## Finding a wanted mean nearest-neighbour distance among crystals that contain lithium

Here we go through 12 crystals that contain lithium, calculating the mean nearest-neighbour distance of one at a time with SevenNet-0 in SevenNet, until one reaches 2.02 Å within 0.03 Å. The mean atomic mass is already known for every candidate and is listed below.

| candidate | structure | mean atomic mass (u) |
|---|---|---|
| LiCoAs | P4/nmm | 46.93 |
| Li8PbO6 | R-3 | 23.91 |
| Li3In2 | P-3m1 | 50.09 |
| NaLi3H8Cl4O4 | C2/m | 12.88 |
| Li2IrReO6 | R3 | 48.83 |
| Li2VFeS4 | C2/m | 31.11 |
| Li3AgF4 | Im-3m | 25.59 |
| Li3TaO4 | I4/mmm | 33.22 |
| Li3VO4 | Pmn2_1 | 16.97 |
| Li2Ga2TeSe3 | C2 | 64.73 |
| LiGaF4 | R-3m | 25.44 |
| Li8ICl7 | Fm-3m | 26.91 |

Earlier results for crystals that contain lithium show that those with a higher mean atomic mass mostly have a larger mean nearest-neighbour distance. This guides the choice of candidates.

The search begins with NaLi3H8Cl4O4. Its calculated mean nearest-neighbour distance is 1.46 Å.

We need a higher value, so we choose Li3TaO4 with its higher mean atomic mass of 33.22 u. It gives 2.02 Å.

This crystal is the one we were looking for.